The aim is to find the pressure at which the volume per atom of PbTiO3 (cubic perovskite) reaches 12.08 Å³, within 0.02 Å³. This is determined by calculations with PBE in SIESTA. Calculations can be carried out only at the following settings: 0, 2.5, 5 and 7.5 GPa.

The search begins at 0 GPa, where the result is 12.55 Å³. At this stage the result was too high. It is known that pressure lowers the volume per atom. Accordingly, the search moved to 2.5 GPa, where the calculated value was 12.37 Å³. The straight line through the two most recent points crosses the target at about 6.5 GPa. A run at 7.5 GPa, the nearest available setting, gives 12.07 Å³. This result lies within the tolerance, and the search ended.